For Si3Ge7 (Imm2) I look for the share of Si replaced by Sn that brings the density to 5.174 g/cm³ within 0.050 g/cm³. The runs are PBEsol calculations done in GPAW. I can only run calculations at the following settings: 0, 33.3, 66.7 and 100 %.

A first calculation at 33.3 % yields 4.855 g/cm³. That is too low, and one run does not show which way to go, so I make a second run at 100 %. It gives 5.491 g/cm³.

From the last two runs, a straight line points to about 67 %. At 66.7 %, the nearest available setting, the result is 5.189 g/cm³. This is within the tolerance, so I stop here.